### A crystal with a set mean nearest-neighbour distance among crystals that contain tellurium

Search over 10 crystals that contain tellurium. Target mean nearest-neighbour distance: 2.906 Å within 0.050 Å. Each candidate is a separate r2SCAN calculation in the unnamed plane-wave code. Already available for all candidates: the mean atomic mass.

```
candidate     structure  mean atomic mass (u)
CuPb2TeO6          I4/m                    70
Mg2Cd3Te3Se2         Cm                    93
HgCdTe2           P-4m2                   142
SnTeO5             Pnma                    47
BeCu2GeTe3Se         P1                    84
Cd4Te2SeS        P4/mmm                   102
RbBiTe2        P6_3/mmc                   137
HfSnTe4            Imma                   135
MgCd4Te4S            Cm                   102
La2SbTe3         P4/nmm                   130
```

Among crystals that contain tellurium, a higher mean atomic mass mostly goes with a larger mean nearest-neighbour distance. This is known from earlier results. The search uses it to pick candidates. BeCu2GeTe3Se is calculated first. It gives 2.396 Å. The result is below the target. La2SbTe3 has a higher mean atomic mass (130 u) and is tried next. It gives 3.256 Å. That is too high. Next comes a crystal with a lower mean atomic mass: Cd4Te2SeS, at 102 u. It gives 2.922 Å. The target was 2.906 Å. This crystal meets it. No further candidates are needed.